**Choosing the pressure for W (bcc) to reach a set mean nearest-neighbour distance**

Which pressure gives W (bcc) a mean nearest-neighbour distance of 2.763 Å, within 0.001 Å? To find out, we ran revPBE calculations in SIESTA at several settings. The calculations are restricted to the following settings: 0, 2, 4 and 6 GPa.

At 4 GPa, the starting point, the result is 2.756 Å. With the value too low, the choice of the next setting follows from the fact that pressure usually brings the atoms closer together. Accordingly, 0 GPa is tried next, and it yields 2.769 Å. From a straight line through the latest two values, the target falls at roughly 1.8 GPa. Running the nearest setting, 2 GPa, gives 2.763 Å. This lies within the tolerance, which completes the search.